**Which pressure gives Ta5MoC6 (C2/m) the right mean nearest-neighbour distance**

At which pressure does Ta5MoC6 (C2/m) reach a mean nearest-neighbour distance of 2.1852 Å, within 0.0020 Å? We answer that by running PBEsol calculations in VASP. We can only run it at 0, 5, 10 and 20 GPa, so those are the settings to pick from.

At 5 GPa, the result is 2.1958 Å. We know that pressure usually brings the atoms closer together. With the current value too high, the sensible next step is 20 GPa, and that gives 2.1695 Å. The linear estimate from the last two runs puts the target at about 11.0 GPa. At 10 GPa, the nearest option, we get 2.1865 Å. This is close enough to 2.1852 Å, within the tolerance, so the search is done after three runs.